### Searching films with (100) faces for a target ionisation energy

Which of 12 films with (100) faces has an ionisation energy of 7.752 eV, within 0.100 eV? We calculate the ionisation energy one candidate at a time with PBE in GPAW. We relax the crystal structures with LDA before these calculations.

The following table gives the band gap of the candidates, taken from earlier calculations.

| candidate | crystal structure | film | band gap (eV) |
|---|---|---|---|
| GaTlSe2(100) | I4/mcm | 15.6 Å | 0.49 |
| ScIn3Te2S2(100) | – | 8 Å, S at the surface | 0.91 |
| SiSn(100) | Pmma | 16.6 Å, H-capped | 0.63 |
| CO2(100) | P4_12_12 | 8.0 Å | 4.32 |
| Cd2SeS(100) | Pmn2_1 | 8.3 Å | 1.80 |
| Bi2TeO2(100) | I4/mmm | 7.9 Å | 0.60 |
| ZrTiO4(100) | I-4m2 | 5.8 Å | 2.67 |
| Ga2O3(100) | C2/m | 11.8 Å | 2.47 |
| HfSnO4(100) | Cmmm | 6.7 Å | 1.86 |
| ScIn3Te4(100) | – | 8 Å, Te at the surface | 0.64 |
| TiSnO4(100) | I-4m2 | 5.7 Å | 2.10 |
| AlGaO3(100) | C2/m | 17.3 Å | 3.43 |

For films with (100) faces, earlier results link a larger band gap to a higher ionisation energy in most cases, and we pick candidates accordingly.

We begin with Cd2SeS(100) and obtain an ionisation energy of 5.898 eV. We need a higher result, so we take CO2(100), with a larger band gap of 4.32 eV. The calculation gives 7.694 eV. This crystal matches the target of 7.752 eV, and the search ends.